Which of 12 crystals that contain nitrogen has a band gap of 0.95 eV, within 0.04 eV? The band gap is calculated for one candidate at a time with PBE+D3 in GPAW. The crystal structures were relaxed beforehand with PBE.

Known values of mean atomic mass for the candidates are as follows.

| candidate | structure | mean atomic mass (u) |
|---|---|---|
| Ga2InN3 | Cmc2_1 | 49.38 |
| Ga3P2N | P3m1 | 47.52 |
| Sn3N4 | P6_3/m | 58.88 |
| AlGa2As2N | P3m1 | 55.05 |
| SiGe3N4O2 | P1 | 33.40 |
| In2SbN | P3m1 | 91.35 |
| SiGeSn2C2N8 | Pm | 33.87 |
| In2PN | R3m | 68.66 |
| Ga3InN4 | Pm | 47.50 |
| GaInN2 | R-3m | 53.14 |
| Cs2Zn3SN2 | P6/mmm | 65.25 |
| Al2Ga3InN6 | P3m1 | 38.50 |

Earlier results for crystals that contain nitrogen show that those with a higher mean atomic mass mostly have a smaller band gap, which guides the choice of candidates.

The first candidate, In2PN, gives a band gap of 0.00 eV. Too low, so the search turns to a lower mean atomic mass, choosing Ga2InN3 (49.38 u), which gives 0.94 eV. Ga2InN3 meets the target of 0.95 eV with 0.94 eV, after two runs.